### Target longitudinal speed of sound in crystals with the wurtzite structure: candidate search

The question is which of 15 crystals with the wurtzite structure reaches a longitudinal speed of sound of 4.68 km/s within 0.10 km/s. Calculations with MACE-MPA-0+D3(BJ) in MACE 0.3.16 address one candidate at a time.

Candidates and their known mean atomic mass:

| candidate | mean atomic mass (u) |
|---|---|
| InN | 64.4 |
| MgSe | 51.6 |
| ZnS | 48.7 |
| AgH | 54.4 |
| GaSb | 95.7 |
| ZnSe | 72.2 |
| CdTe | 120.0 |
| CdS | 72.2 |
| HgSe | 139.8 |
| CdO | 64.2 |
| AgI | 117.4 |
| AlN | 20.5 |
| GaAs | 72.3 |
| AlSb | 74.4 |
| InSb | 118.3 |

Among crystals with the wurtzite structure, a higher mean atomic mass mostly goes with a lower longitudinal speed of sound, according to earlier results. The search uses this.

1. First candidate: InSb. Its longitudinal speed of sound is 3.46 km/s.
2. That is too low. Next comes a crystal with a lower mean atomic mass: GaSb, at 95.7 u. It gives 4.06 km/s.
3. The last two results, joined by a straight line, place the target near a mean atomic mass of 72.3 u. GaAs, with 72.3 u, is closest of those left. Result: 4.84 km/s.
4. Linear estimate: target at mean atomic mass ≈ 77.1 u. The closest remaining candidate, AlSb at 74.4 u, gives 4.63 km/s.

This is the crystal that was sought. The search ends.